Search among crystals of four elements for a target effective hole mass

This report covers a search among 11 crystals of four elements for an effective hole mass of 0.229 mₑ within 0.040 mₑ. Each candidate is calculated separately with PBEsol in the unnamed code.

For each candidate, the minimum direct gap from earlier calculations is as follows.

| candidate | minimum direct gap (eV) |
|---|---|
| Pb6Te3SeS2 (P31m) | 0.99 |
| BaSrMg4Sb4 (P2/m) | 0.83 |
| BaSrTi2O6 (Fm-3m) | 1.83 |
| Al3Si5N9O (Pbcm) | 1.62 |
| Sc2Al2InN5 (R3m) | 1.64 |
| KMgScN2 (P-4m2) | 2.41 |
| Zn2SiGeP4 (I-4) | 1.29 |
| ScPb2SbO6 (Amm2) | 1.14 |
| SrCaCd4P4 (C2/m) | 0.81 |
| Cs4CdAsP (R3m) | 1.00 |
| ZnAlPSe (R3m) | 1.98 |

Earlier results for crystals of four elements show that those with a larger minimum direct gap mostly have a larger effective hole mass. This guides the choice of candidates.

Starting with ScPb2SbO6, the calculated effective hole mass is 0.614 mₑ.

This is too high, so a crystal with a smaller minimum direct gap is next: SrCaCd4P4, with 0.81 eV. It gives 0.165 mₑ.

A straight line through the two latest points meets the target near a minimum direct gap of 0.86 eV, so BaSrMg4Sb4 (0.83 eV) is chosen. Result: 0.225 mₑ.

This is the crystal that was looked for, and the search ends.